# Band gap of AlInAsP (R3m) tuned by biaxial strain in the (0001) plane

Aim of this series: the biaxial strain in the (0001) plane giving AlInAsP (R3m) a band gap of 1.04 eV within 0.02 eV, found from runs with WC in PySCF 2.15.1. Structures used here came from an earlier relaxation with r2SCAN. The runs were limited to 0, +1, +2 and +3 %. No other settings were possible.

First run at 0 %: 1.11 eV. The first run had used a setting at one end of the range, and its result was too high. Only settings on one side were left, so +2 % came next. It gave 0.92 eV.

A straight line through the last two runs reached the target at about +0.7 %. The nearest available setting was +1 %, which gave 1.04 eV. The search ended here, since the result was inside the tolerance. Total: three runs.